The task is to find which of 10 crystals that contain nickel has a maximum atomic spin moment of 2.970 μB, within 0.090 μB. The maximum atomic spin moment is calculated for one candidate at a time, with PBEsol in SIESTA. Before these calculations, the structures were relaxed with r2SCAN, which is not the method used for the values themselves. Earlier calculations provide the density of states near the Fermi level for each of the candidates, which we collect in the table below.

| candidate | DOS within 0.2 eV of the Fermi level (states/eV per atom) |
|---|---|
| In2NiO4 (I4/mmm) | 0.235 |
| Y2NiO4 (I4/mmm) | 0.219 |
| NaNiO2 (C2/m) | 0.234 |
| Co3Ni3PtW (P-4m2) | 1.131 |
| SrNi3O4 (P4/mmm) | 0.628 |
| Al3CoNiPt (Amm2) | 0.570 |
| FeNi3 (Cu3Au type) | 0.727 |
| Ga2NiO4 (I4/mmm) | 0.293 |
| Fe3Ni3Pt2 (P-4m2) | 0.933 |
| V2CoNi2Si4 (P3m1) | 0.583 |

To decide which candidate to try, we rely on earlier results for crystals that contain nickel, in which those with a higher density of states near the Fermi level mostly also have a larger maximum atomic spin moment. Y2NiO4 is calculated first, and its maximum atomic spin moment is 0.680 μB. The value is too low. A higher density of states near the Fermi level should help, so we take Fe3Ni3Pt2, whose density of states near the Fermi level is 0.933 states/eV per atom, and obtain 2.932 μB. The search is thus finished after two runs, since this crystal is the one we set out to find.